The target is a pressure of -11.0 GPa ± 0.5 GPa for SnO2 (rutile). The isotropic strain is varied and each setting is evaluated with LDA in the unnamed code. Calculations are available only at the following settings: +0.6, +1.2, +1.8, +2.4 and +3 %.

The first run, at +0.6 %, gives -3.6 GPa. The current value is too high. Since compressing the lattice raises the pressure, the next run uses +1.2 % and gives -6.9 GPa. Taking the last two results as linear gives about +1.95 % for the target. The nearest available setting is +1.8 %, with -9.9 GPa.

The target is not yet reached, though the direction is correct. At +3 % the result is -15.0 GPa. The results at +1.8 % and +3 % bracket the target. A run at +2.4 %, between them, yields -12.6 GPa. The target of -11.0 GPa falls between the results of the adjacent settings +1.8 % and +2.4 %, and neither result lies within the tolerance, so no setting qualifies. The best available is +1.8 %, giving -9.9 GPa. Interpolating linearly gives an estimate of about +2.04 %.